For TaC (P3m1), we search for the pressure that brings the lattice parameter a to 3.3768 Å, accepting any result within 0.0010 Å. All runs use PBEsol in the unnamed code. Runs are available at 0, 2, 4, 6 and 8 GPa and at no other settings.

Starting at 0 GPa, we get a result of 3.3994 Å. The value obtained so far is too high. Since pressure usually shortens the lattice parameters, the next run uses 2 GPa, which gives 3.3914 Å. A straight line through the last two runs reaches the target at about 5.7 GPa. The nearest available setting is 6 GPa, which gives 3.3765 Å. That is within the tolerance, and the search stops here, after three runs in total.